Goal: a minimum direct gap of 2.093 eV for ZrHfTi2O8 (P-1), within 0.007 eV, by adjusting the biaxial strain in the (001) plane. All runs use PBE in CP2K 2026.2. In this workflow I am limited to the settings -2, -1, 0, +1 and +2 %.

Starting at +1 %, I get 2.112 eV. This is too high. To learn which way to move, I run a second point at -1 %, which gives 2.047 eV. From the last two runs, a linear estimate gives roughly +0.4 %. I use 0 %, as close as the settings allow, and get 2.075 eV. Neither 0 % nor +1 % is close enough, although the target of 2.093 eV lies between their results and no setting sits between them. The better of the two is 0 % at 2.075 eV. Drawing a straight line between the two results, I estimate about +0.5 %.